At which strain along [110] under uniaxial stress does the transverse strain of ZnS (zinc blende) reach -0.16 %, within 0.04 %? I answer this with Stillinger-Weber calculations in LAMMPS. My calculations cover -1, -0.5, +0.5 and +1 % and nothing else.

At -1 %, the first result is 0.38 %.

The value so far is too high. Since a crystal that is stretched in one direction usually shrinks across it, I moved to +0.5 %, which gave -0.18 %.

This falls within the tolerance, so I ended the search.

Between the runs, interpolation gives about +0.446 % for exactly -0.16 %.